**K2NaCl3 (P-3m1): adjusting biaxial strain in the (0001) plane to reach a set strain normal to the plane**

Runs with PBE in VASP search for the biaxial strain in the (0001) plane that brings the strain normal to the plane of K2NaCl3 (P-3m1) to -1.098 %, within 0.200 %. Runs are possible only at -2.4, -1.2, +1.2 and +2.4 %.

Run one: -2.4 %, giving 2.042 %.

The value so far is too high. Since a crystal that is stretched in a plane usually gets thinner across it, the next setting is +1.2 %. It gives -1.050 %. This lies within the tolerance. Done in two runs.